The aim is to find the biaxial strain in its plane at which GeSnSe2 (single layer) has an effective hole mass of 0.37 mₑ (within 0.01 mₑ), using rev-vdW-DF2 calculations carried out with Quantum ESPRESSO 7.5. Runs are restricted to 0, +1.2, +2.4 and +3.6 %.

The first run, at 0 %, gives 0.29 mₑ.

The first run was made at one end of the available range, and its result was too low. Only settings on one side of it therefore remain, and the next run uses +1.2 %, which gives 0.31 mₑ.

Moving in the same direction but further, to +3.6 %, yields 0.46 mₑ.

The linear estimate based on the last two runs is about +2.2 %. Running at the nearest available setting, +2.4 %, yields 0.37 mₑ.

Since this is within the tolerance, no further runs are needed, and the search is complete after four runs.